We look for a crystal with a density of states near the Fermi level of 0.501 states/eV per atom, give or take 0.030 states/eV per atom, among 9 films that contain vanadium. The density of states near the Fermi level is computed for one candidate after another, with PBE in GPAW 26.7.0.

For each candidate, the mean nearest-neighbour distance from earlier calculations is as follows.

| candidate | crystal structure | film | mean nearest-neighbour distance (Å) |
|---|---|---|---|
| VO2(001) | rutile | 5.7 Å | 1.78 |
| NbV(010) | – | 14 Å, V at the surface | 2.65 |
| VMnP(100) | P4/nmm | 3.5 Å | 2.39 |
| V3Cr2B10(11-20) | – | 8 Å, Cr at the surface | 1.90 |
| V2BC(110) | P4/mmm | 4.2 Å | 2.07 |
| VGeO4(010) | Cmmm | 12.9 Å | 1.87 |
| NbVC2(10-10) | R-3m | 3.5 Å | 2.04 |
| VAl3(100) | I4/mmm | 5.7 Å | 2.66 |
| V2WGe6(001) | C222 | 6.6 Å | 2.57 |

Among films that contain vanadium, a larger mean nearest-neighbour distance has mostly gone with a higher density of states near the Fermi level in earlier results. We use that to guide the choice.

1. To start, we calculate V2BC(110) and get 0.608 states/eV per atom.
2. The value lies above the target, and NbVC2(10-10), whose mean nearest-neighbour distance of 2.04 Å is smaller, is tried next. The result is 0.583 states/eV per atom.
3. The result is too high, so the next mean nearest-neighbour distance should be smaller. V3Cr2B10(11-20) has 1.90 Å. It gives 0.498 states/eV per atom.

So this is the one, and no further candidates need checking.